We search 13 crystals of space group P1 for a formation energy of −2.749 eV/atom, allowing 0.100 eV/atom. One candidate at a time is calculated with PBE in CP2K 2026.2.

The mean atomic mass of each candidate is already known and is listed below.

```
candidate      mean atomic mass (u)
GeSnSb4S8                        67
Pd4BiAs2PBr4                     95
GeSnSb4Se8                       94
ZrWO5                            51
Zr3HfSe8                         90
HfSi4PbN8                        44
GeSnSb4Te8                      121
ZrHf2SnO8                        58
YAl6InO12                        28
Mg2Zn2Si4P5N3                    31
SiGeSn2O8                        39
RuOs3GeSn3                      138
YGa9In2N12                       46
```

Earlier results hold a useful trend for crystals of space group P1. Their formation energies mostly rise with their mean atomic masses, so a higher mean atomic mass points to a higher formation energy, and this guides the choice.

1. Starting with GeSnSb4Te8, the formation energy comes out as −0.055 eV/atom.
2. This is too high, so the next candidate has a lower mean atomic mass: SiGeSn2O8, at 39 u. It gives −1.582 eV/atom.
3. Too high, so we move to a lower mean atomic mass. For YAl6InO12, with 28 u, the result is −2.768 eV/atom.

That meets the tolerance. The search ends here after three runs.